The candidates are 10 crystals that contain gallium. The goal is a minimum direct gap of 2.6 eV, within 0.1 eV. We calculate the minimum direct gap of one candidate after another, with PBE+D4 in CP2K 2026.2. The volume per atom of every candidate is known from earlier calculations. Here they are.

| candidate | volume per atom (Å³) |
|---|---|
| AlGaO3 (R3m) | 9.8 |
| AlGa2SbAs2 (Imm2) | 24.9 |
| GaInP2 (P-4m2) | 22.8 |
| GaCuO2 (P6_3/mmc) | 11.2 |
| GaInSe2 (P6_3mc) | 27.0 |
| GaAlAs2 (P-4m2) | 22.9 |
| GaInTe2 (P-6m2) | 32.5 |
| Al2GaInN4 (Pm) | 11.9 |
| Al3Ga2Sb5 (I-4m2) | 29.0 |
| Ga2AsP (R3m) | 21.5 |

Among crystals that contain gallium, earlier results link volume per atom and minimum direct gap. A larger volume per atom mostly means a smaller minimum direct gap. We pick candidates on that basis. The calculation for GaCuO2 comes first. It gives a minimum direct gap of 1.6 eV. Too low. Next is AlGaO3, whose volume per atom is smaller (9.8 Å³). The result is 2.6 eV. So this is the crystal we wanted. It meets 2.6 eV.